Determination of the share of Mo replaced by W at which MoTe2 (P6_3/mmc) attains a specified band gap

At what share of Mo replaced by W does the band gap of MoTe2 (P6_3/mmc) reach 0.710 eV, within 0.005 eV? Calculations with LDA in FLEUR MaX-R8.1 are used to answer this. The geometries were taken from an earlier relaxation with rVV10. Calculations are available at the following settings only: 0, 25, 50, 75 and 100 %.

A first run at 100 % gives 0.798 eV.

At the extreme setting used first, the value was too high. This leaves only the settings on one side to be tried. The run at 75 % gives 0.754 eV.

The straight line through the two most recent results meets the target at about 50 %. The nearest possible setting is 50 %, and it gives 0.741 eV.

The change was in the right direction but too small, and 25 %, further along, is tried next, giving 0.708 eV.

The result meets the target within the tolerance, and the search stops here, after four runs.

The runs, interpolated, put exactly 0.710 eV at a setting of about 26.5 %.